The aim is to determine the pressure at which the lattice thermal conductivity at 300 K of Li2O (antifluorite) reaches 33.17 W/(m K) to within 0.70 W/(m K). The question is addressed through calculations with PET-OMAD-S in UPET. Runs were possible at 0, 2, 4 and 8 GPa only, and the discussion below is confined to these settings.

The search begins at 0 GPa, where the result is 18.04 W/(m K).

An extreme setting was chosen for the first run, and the result falls short of the target. Consequently the search is confined to one side of the range. The next run, at 4 GPa, returns 25.42 W/(m K).

Linear estimation from the two latest runs suggests a setting of about 8.2 GPa. The nearest available choice, 8 GPa, is calculated next and yields 32.87 W/(m K).

As this value is within the tolerance of the target, the search is concluded, having required three runs in total.